Goal: find the strain along [010] under uniaxial stress at which TaNb2N3 (Amm2) has a density of 10.167 g/cm³ (±0.010 g/cm³). All runs used MACE-MPA-0 in MACE. Runs are only available at 0, +1.5, +3 and +4.5 %.

First run at 0 %, result 10.371 g/cm³. Since stretching a crystal usually lowers its density and the value so far is too high, +3 % is the next setting to try. It gives 10.233 g/cm³. Drawing a straight line through the last two results gives about +4.4 %. At +4.5 %, the closest setting, the result is 10.166 g/cm³. Close enough to 10.167 g/cm³, so that ends the search after three runs.